**SrTi2SnSe6 (P4/mmm): the lattice parameter a as a function of the pressure**

At which pressure does the lattice parameter a of SrTi2SnSe6 (P4/mmm) reach 4.971 Å, within 0.007 Å? Calculations with PBE in VASP are used to find out. Only the settings 0, 1.5, 3, 4.5 and 6 GPa can be computed.

Run one is made at 0 GPa and gives 5.009 Å.

The current result is too high, and pressure usually shortens the lattice parameters. This points to 3 GPa as the next setting. The run there gives 4.936 Å.

A linear estimate from the last two results puts the target near 1.6 GPa. The closest setting available, 1.5 GPa, gives 4.971 Å.

The search ends here, after three runs. The result is within the tolerance.